Using PET-OMat-S in UPET, we calculate the Young's modulus of 8 crystals that contain indium one by one until a value of 65.58 GPa, within 2.00 GPa, is found.

For each candidate, the mean nearest-neighbour distance from earlier calculations is given below.

```
candidate	structure	mean nearest-neighbour distance (Å)
AlIn3N4	Pm	2.039
In2B2SbAs2P	Pmm2	2.289
InAuSn3	Cc	2.908
In5Sb4As	R3m	2.812
AlGaInAs3	Pmm2	2.527
In4SbAs3	P3m1	2.706
Li4In2CoCu	R3m	2.672
Ga3In2BSb6	Pmm2	2.594
```

Earlier results for crystals that contain indium show that those with a larger mean nearest-neighbour distance mostly have a lower Young's modulus. This guides the choice of candidates.

The first candidate is In4SbAs3, with a calculated Young's modulus of 52.60 GPa.

This is below the target, so a crystal with a smaller mean nearest-neighbour distance is next: Ga3In2BSb6, with 2.594 Å. It gives 64.45 GPa.

With a result matching 65.58 GPa, this crystal is the one sought, identified after two runs.